## Finding the biaxial strain in the (100) plane that gives IrWO4 (Cmmm) a target in-plane stress

For IrWO4 (Cmmm) we ask which biaxial strain in the (100) plane gives an in-plane stress of 3.23 GPa within 0.70 GPa. The answer comes from a series of LDA calculations carried out in SIESTA. The available settings are -1, -0.5, +0.5 and +1 %, and no others can be used for a run.

Our first calculation is at -1 %. It gives -7.29 GPa. So far the result is too low. We know that more stretching needs more tensile stress, and this tells us which side to move to. The next setting is -0.5 %, and it gives -3.57 GPa. A straight line through the last two runs reaches the target at about +0.41 %. The nearest setting available is +0.5 %, and it gives 3.39 GPa. This matches the target of 3.23 GPa within the tolerance, so the search stops after three runs.

The table below lists every run described above, in the order in which it was made.

| strain (%) | in-plane stress (GPa) |
|---|---|
| -1 | -7.29 |
| -0.5 | -3.57 |
| 0.5 | 3.39 |